Among 12 films that contain germanium, one with an ionisation energy of 5.272 eV, within 0.100 eV, is wanted. The calculations are done with HSE06 in VASP, candidate by candidate. The crystal structures were relaxed beforehand with PBE, a different method from the one used for these calculations.

The table below collects the band gap of the candidates, taken from earlier calculations.

| candidate | crystal structure | film | band gap (eV) |
|---|---|---|---|
| Si3GeSn2(100) | Imm2 | 4.2 Å, H-capped | 2.06 |
| NaGeN(11-20) | P6_3mc | 9.3 Å | 1.61 |
| Si2GeN4(001) | P2_1/m | 13.6 Å | 2.64 |
| SiGeN2O(010) | Cm | 6.0 Å | 3.18 |
| Ge3N4(0001) | P6_3/m | 6.2 Å | 2.16 |
| SiGeO4(010) | P2_12_12 | 7.0 Å | 4.47 |
| Ge5Te4S(010) | Cm | 8.3 Å | 1.26 |
| GeSnTeSe(11-20) | R3m | 6.4 Å | 0.95 |
| GeSnO4(001) | P2/c | 7.6 Å | 2.31 |
| Ge5Se2O8(001) | – | 9 Å, Se at the surface | 2.33 |
| Si3Ge(010) | P2_1/m | 7.8 Å, H-capped | 2.36 |
| Ge2N2O(010) | Cmc2_1 | 8.8 Å | 2.95 |

In earlier results for films that contain germanium, the band gap and the ionisation energy mostly rise together, so a larger band gap points to a higher ionisation energy. This guides the choice.

1. We begin with SiGeO4(010). Its ionisation energy comes out as 8.516 eV.
2. The value lies above the target. We therefore choose a crystal with a smaller band gap, namely Si2GeN4(001) (2.64 eV), which gives 6.603 eV.
3. From a linear estimate, a band gap of about 1.37 eV should hit the target. Of the remaining crystals, Ge5Te4S(010) is closest at 1.26 eV, and its result is 5.145 eV.
4. The linear estimate from the last two results is a band gap of about 1.38 eV. The closest remaining candidate is NaGeN(11-20), with 1.61 eV, and it yields 3.558 eV.
5. Against the rule of thumb, NaGeN(11-20) took us further from the target. The band gap is clearly not the only factor, so the search continues. Since the result is below the target, we look for a larger band gap. Si3Ge(010), at 2.36 eV, gives 5.270 eV.

This result meets the tolerance, so this crystal is the one we wanted.